## Target refractive index in crystals of space group R-3 that contain oxygen: candidate search

The question is which of 14 crystals of space group R-3 that contain oxygen reaches a refractive index of 1.824 within 0.020. Calculations with r2SCAN in the unnamed plane-wave code address one candidate at a time.

Earlier calculations give the following values of minimum direct gap for the candidates.

| candidate | minimum direct gap (eV) |
|---|---|
| TiZnO3 | 3.506 |
| LiAsO3 | 4.819 |
| TeSO6 | 2.058 |
| La2CdSiO6 | 4.785 |
| MgTiO3 | 4.074 |
| WTeO6 | 2.885 |
| Ba2TaBiO6 | 2.939 |
| KTaO3 | 5.206 |
| HfZnO3 | 4.861 |
| TaNbAg2O6 | 1.984 |
| BaTiO3 | 4.022 |
| CdGeO3 | 2.487 |
| CdSnO3 | 1.900 |
| ZrZnO3 | 4.516 |

Earlier results for crystals of space group R-3 that contain oxygen show that those with a larger minimum direct gap mostly have a lower refractive index. This guides the choice of candidates. First candidate: HfZnO3. Its refractive index is 2.080. Too high. Next is KTaO3, with the larger minimum direct gap of 5.206 eV, giving 1.831. This crystal matches the target of 1.824. The search ends after two runs.